### Tuning the density of MoN (NiAs type) by strain along [1-100] under uniaxial stress

The density of MoN (NiAs type) should come to 9.122 g/cm³, within 0.010 g/cm³. I search over the strain along [1-100] under uniaxial stress, with MACE-MPA-0 in MACE 0.3.16. Runs are possible at -1.5, 0, +1.5 and +3 % only.

I start at +3 %. It gives 9.062 g/cm³. So far the result is too low. I know that stretching a crystal usually lowers its density. That points to +1.5 %, and there I got 9.125 g/cm³. This is close enough to 9.122 g/cm³. The search ends after two runs.